To find a crystal with a bulk modulus of 190.2 GPa within 5.0 GPa among 11 crystals that contain aluminium, candidates are calculated one after another with PBEsol in VASP 6.6.1.

Earlier calculations provide the formation energy of all candidates, as summarized below.

| candidate | formation energy (eV/atom) |
|---|---|
| Y2Sc2AlInN6 (P2/m) | -1.3731 |
| Al2GaAsP2 (Cm) | -0.4688 |
| AlInCu2O4 (C2/m) | -1.6169 |
| Al3Ga2Sb4As (R3m) | -0.1476 |
| ScAlIn2N4 (P2/m) | -0.6798 |
| AlInAsP (Pmn2_1) | -0.3355 |
| TiAl3 (Cu3Au type) | -0.3830 |
| Al2RhMo (P4/mmm) | -0.4981 |
| Al2GaAs2P (Cm) | -0.4306 |
| TiAlIrRu (P4mm) | -0.9007 |
| Al5InP6 (Pmm2) | -0.5060 |

The choice is guided by earlier results for crystals that contain aluminium: in these, a higher formation energy mostly comes with a lower bulk modulus. First, Al2GaAsP2 is calculated, giving a bulk modulus of 81.0 GPa. A value that is too low calls for a lower formation energy, so Y2Sc2AlInN6, whose formation energy is -1.3731 eV/atom, is calculated next, giving 189.8 GPa. This is the crystal that matches 190.2 GPa, found after two runs.